Finding the strain along [111] under uniaxial stress that sets the mean nearest-neighbour distance of Al2CoRu (Heusler)

This search looks for the strain along [111] under uniaxial stress at which the mean nearest-neighbour distance of Al2CoRu (Heusler) comes to 2.47 Å, within 0.01 Å. Each run uses PET-OMat-S in UPET 0.3.1. Only the values -2.4, -1.6, -0.8 and 0 % can be sampled in the calculations.

We start at 0 %. The result is 2.54 Å. The last value was too high. It is known that stretching a crystal usually moves its atoms apart. This points to -1.6 % as the next setting. The run gave 2.50 Å. The last two runs, joined by a straight line, point to about -2.80 %. At -2.4 %, the nearest available setting, the result is 2.48 Å. This meets the target of 2.47 Å within the tolerance. The search ends.

All runs described above are listed below in the order they were made.

```
strain (%)  mean nearest-neighbour distance (Å)
0                                          2.54
-1.6                                       2.50
-2.4                                       2.48
```